Our question is which of 10 crystals that contain germanium has a minimum direct gap equal to 1.806 eV, within a tolerance of 0.100 eV. We answer it by calculating one candidate at a time, with SCAN in VASP. All structures had been relaxed beforehand, using PBEsol.

The following table lists the known mean atomic mass of each crystal.

\begin{tabular}{lrr}
\hline
candidate & structure & mean atomic mass (u) \\
\hline
Ge2SnN4 & Cc & 46 \\
Si5GeC6 & P3m1 & 24 \\
Ga2CdGeN4 & I-4 & 48 \\
Ge2SiN4 & spinel & 33 \\
Zr2GeSnO8 & Pmm2 & 42 \\
Si4Ge & R-3m & 37 \\
Y2Ge2Te5 & P-3m1 & 107 \\
Si5GeN8 & R-3m & 23 \\
Na2ZnGeO4 & Pmm2 & 31 \\
TiGeO4 & P6\_3mc & 31 \\
\hline
\end{tabular}

Within crystals that contain germanium, earlier results show that the minimum direct gap is mostly smaller when the mean atomic mass is higher. This observation guides the choice that follows.

To begin with, we calculate Si5GeN8 and find a minimum direct gap of 2.961 eV. Because this is too high, the next run is for Ge2SnN4, a crystal with a higher mean atomic mass (46 u). It yields 1.302 eV. If we draw a straight line through the last two results, we expect the target near a mean atomic mass of 39 u. The closest remaining crystal is Si4Ge (37 u), which yields 1.626 eV. Since the value is too low, the next candidate should have a lower mean atomic mass. We take Ge2SiN4 (33 u) and find 2.175 eV. At this point the search has no crystal to propose. With 1.806 eV as the goal, the results so far and the rule we followed indicate a mean atomic mass between 33 u and 37 u for the wanted crystal. None of the remaining candidates has a value in that range. For reference, the closest result was that of Si4Ge, at 1.626 eV.